The question is which of 8 crystals of space group P-6m2 reaches a minimum direct gap of 1.1 eV, with a tolerance of 0.1 eV. Candidates are calculated individually with G0W0@PBE in VASP. The crystal structures were relaxed with rev-vdW-DF2 before these calculations. For each candidate, the mean atomic mass is available in advance:

```
candidate  mean atomic mass (u)
In2PCl                    74.02
AlN                       20.49
GaN                       41.87
Al2SeS                    41.25
Ga2SeS                    62.62
WMoSe4                    99.28
BN                        12.41
MoTeSe                   100.84
```

The candidates are crystals of space group P-6m2. For such crystals of space group P-6m2, earlier results link a higher mean atomic mass with a smaller minimum direct gap in most cases. The choice relies on this link.

Starting with GaN, the result is 2.7 eV.

To bring the value down, In2PCl is calculated next, with a higher mean atomic mass of 74.02 u. It yields 1.1 eV.

The value falls inside the tolerance. This is the crystal the search was for.